Setting the lattice parameter a of MnCoP (Pnma) by adjusting the share of Mn replaced by Fe

The aim is to find the share of Mn replaced by Fe giving MnCoP (Pnma) a lattice parameter a of 5.7233 Å, accurate to 0.0050 Å. Each run is a PBEsol calculation in VASP. Any answer must be taken from the settings that can actually be run, which are 0, 25, 50, 75 and 100 %.

We start at 25 %, which gives 5.7381 Å.

That is too high, and a single run does not show which way to go, so a second run is made at 0 %. It gives 5.7727 Å.

That moved away from the target, so we turn round and try 50 %, on the other side, which gives 5.7111 Å.

None of the available settings is within the tolerance. The target, 5.7233 Å, falls between the results for 25 % and 50 %, and these two are neighbours. Of the two, 50 % is closer, with 5.7111 Å. Drawing a straight line between the two results gives about 39 % for the target.